Finding a crystal with a target formation energy among crystals of space group Fm-3m

Among 9 crystals of space group Fm-3m, I looked for one with a formation energy of −0.457 eV/atom (within 0.080 eV/atom), calculating candidates one by one with r2SCAN in the unnamed plane-wave code.

The mean nearest-neighbour distance of each candidate is known from earlier calculations and is listed below.

```
candidate   mean nearest-neighbour distance (Å)
Cs2AlCuBr6                                 2.80
Cs2AlCuI6                                  3.07
Cs3Bi                                      4.06
Sr2LiReO6                                  2.07
TiSnPb2O6                                  2.14
TiZn3                                      2.65
Sr2WMoO6                                   2.13
Cs2AlCuCl6                                 2.63
TiCd2SiO6                                  1.96
```

As a guide, earlier results for crystals of space group Fm-3m suggest that a larger mean nearest-neighbour distance usually goes with a higher formation energy, and candidates are chosen on that basis.

The first candidate is Cs2AlCuI6, with a calculated formation energy of −1.126 eV/atom. The value is too low. Moving to a larger mean nearest-neighbour distance, the next candidate was Cs3Bi, with 4.06 Å, and it gave −0.499 eV/atom. This crystal is accordingly the one that was being looked for, and no further candidates need to be examined.